The question is at which biaxial strain in the (0001) plane the maximum zone-centre phonon frequency without LO shift of Si3GeC4 (P3m1) reaches 881.3 cm⁻¹, within 1.0 cm⁻¹. I answered it with PBEsol calculations in VASP. Only -0.75, 0, +0.75 and +1.5 % are available as settings for the runs.

The first run, at 0 %, gives 893.8 cm⁻¹. Too high, and one result says nothing about the direction. The next run, at +0.75 %, gives 887.1 cm⁻¹. A linear estimate from the last two points puts the target near +1.40 %. The closest setting that can be run is +1.5 %, and it gives 880.9 cm⁻¹. This is close enough to 881.3 cm⁻¹, and the search ends after three runs.